Searching crystals of three elements for a target effective hole mass

Here I try to find, out of 13 crystals of three elements, one whose effective hole mass is 0.278 mₑ within 0.030 mₑ. Each candidate is calculated separately with PBEsol in the unnamed code. From earlier calculations, I already have the minimum direct gap for every candidate:

| candidate | structure | minimum direct gap (eV) |
|---|---|---|
| Mg2SeS | R-3m | 2.7 |
| HfSnS4 | I-4 | 1.6 |
| Ag2SiSe3 | Cmc2_1 | 0.7 |
| Zr4HfO10 | R-3m | 3.7 |
| Al6SbAs5 | P3m1 | 0.8 |
| ZnCd3Se4 | P-43m | 0.6 |
| SrNiO3 | P6_3mc | 1.4 |
| Ag3PS4 | Pmn2_1 | 1.0 |
| Y3AlN4 | Pm | 1.7 |
| GaBP2 | Ima2 | 0.5 |
| Zn8Se3S5 | P3m1 | 1.4 |
| Ba3Bi2O6 | I4/mmm | 0.9 |
| Al5In3Sb8 | Cm | 0.7 |

My choice was guided by earlier results for crystals of three elements. In these, a larger minimum direct gap mostly comes with a larger effective hole mass. The first candidate is Zr4HfO10, with an effective hole mass of 0.708 mₑ. That is too high, so I take a crystal with a smaller minimum direct gap next: Mg2SeS, with 2.7 eV. It gives 0.399 mₑ. The result is too high. I move to a smaller minimum direct gap and try Y3AlN4 (1.7 eV), which gives 0.675 mₑ. Contrary to the rule of thumb, Y3AlN4 took the value further from the target. The minimum direct gap clearly does not decide everything, and I go on. Since the value is above the target, I choose SrNiO3, whose minimum direct gap is smaller at 1.4 eV. Its result is 3.719 mₑ. The result for SrNiO3 moved away from the target, against the rule of thumb, so the minimum direct gap is not all that counts. I continue the search. To bring the value down, I pick GaBP2, with a smaller minimum direct gap (0.5 eV), and get 0.267 mₑ. So this crystal is the one I was looking for, found after five runs.